## Searching among point defects in crystals that contain nitrogen for a chosen substitution energy

The question here is which of 10 point defects in crystals that contain nitrogen has a substitution energy of 5.355 eV, to within 0.200 eV. I calculated the substitution energy of the candidates one after another with SevenNet-0, using SevenNet 0.13.0.

The change in volume per atom of every candidate is known from earlier calculations and is given in the following table.

| candidate | crystal structure | defect | change in volume (%) |
|---|---|---|---|
| Hf3Ti3N4O6 | Amm2 | P-doped, cell of 48 atoms | 1.5 |
| YSc2N3 | P-3m1 | Hf-doped, cell of 24 atoms | −0.1 |
| AlN | wurtzite | C-doped, cell of 36 atoms | 0.9 |
| Zr2AlN | P6_3/mmc | In-doped, cell of 32 atoms | 0.7 |
| WN | WC type | Al-doped, cell of 36 atoms | −0.1 |
| Sc3InN4 | Cmmm | Ge-doped, cell of 32 atoms | 5.2 |
| Nb3CN2 | P-6m2 | W-doped, cell of 24 atoms | −0.7 |
| TiN | rock salt | Hf-doped, cell of 32 atoms | 1.5 |
| AlGaPN | P3m1 | Te-doped, −1% biaxial strain in the (0001) plane, cell of 32 atoms | 1.9 |
| Cu3Ag3N2 | P-4m2 | Mg-doped, cell of 32 atoms | −0.6 |

For point defects in crystals that contain nitrogen, previous results indicate that the substitution energy is mostly higher when the change in volume per atom is larger. This guided my selection.

The search opened with Al-doped WN, which yielded −0.822 eV.

This is too low, so I turned to a crystal with a larger change in volume per atom: Ge-doped Sc3InN4, whose change in volume per atom is 5.2 %. It gave 5.215 eV.

With this result inside the tolerance, I identified this crystal as the one sought.